**Strain along [110] under uniaxial stress required for a target volume per atom in ZrMo2 (cubic Laves)**

Target: a volume per atom of 17.85 Å³ for ZrMo2 (cubic Laves), within 0.01 Å³. Variable: strain along [110] under uniaxial stress. Method: PET-OMAD-S in UPET. Runs are available only at -1.6, -0.8, 0, +0.8 and +1.6 %.

The first run, at 0 %, gives 17.79 Å³. Current result: too low. Because stretching a crystal usually gives it more volume, the search moves to +0.8 %. Result: 17.82 Å³. A straight line through the last two runs reaches the target at about +1.60 %. The nearest available setting, +1.6 %, gives 17.85 Å³. This is within tolerance. The search ends.

Runs, in order of execution:

| strain (%) | volume per atom (Å³) |
|---|---|
| 0 | 17.79 |
| 0.8 | 17.82 |
| 1.6 | 17.85 |